## On locating a prescribed minimum direct gap among crystals that contain aluminium

Among 9 crystals that contain aluminium, a crystal is sought whose minimum direct gap is 1.57 eV, to within 0.10 eV. For this purpose the minimum direct gap is calculated candidate by candidate with PBE using Quantum ESPRESSO 7.5. From earlier calculations, the formation energy is known for each of the candidates. The table below gives these values.

```
candidate        structure  formation energy (eV/atom)
Al4Sb3As              P3m1                      -0.222
AlIn4P5                R3m                      -0.298
LuScAlGaO6              Cm                      -2.893
Al2GaIn3Cu6O12       P-31m                      -1.379
Al2GaAs2P               Cm                      -0.478
AlH3Se3         P2_12_12_1                      -0.236
ScAl2InN4              I-4                      -1.028
GaAlN2               P-4m2                      -0.907
YScAl2O6               R32                      -3.202
```

For crystals that contain aluminium, a higher formation energy has mostly been found to go with a smaller minimum direct gap in earlier results, and the choice of the next candidate is guided accordingly. The first candidate is ScAl2InN4, for which a minimum direct gap of 2.67 eV is obtained. A crystal with a higher formation energy is needed because the last value is too high. The choice falls on Al4Sb3As (formation energy -0.222 eV/atom), which gives 0.22 eV. From a straight line through the two most recent results, a formation energy of about -0.666 eV/atom is expected to meet the target. The next candidate is Al2GaAs2P, whose formation energy of -0.478 eV/atom comes closest, and the result is 1.58 eV. The result lies within the tolerance of the target, so this is the crystal that was looked for, and the search is concluded after three runs.